At what biaxial strain in the (001) plane does the mean nearest-neighbour distance of HgSnH2O4 (Pmc2_1) come to 1.4402 Å, within 0.0005 Å? Calculations with PBEsol in VASP answer this. Results are available solely for -1, 0, +1 and +2 %.

Initially, at 0 %, the value is 1.4326 Å. The value so far is too low. Since stretching a crystal usually moves its atoms apart, the next run uses +2 %, which gives 1.4403 Å. The result matches the target of 1.4402 Å within the tolerance, so the search ends after two runs.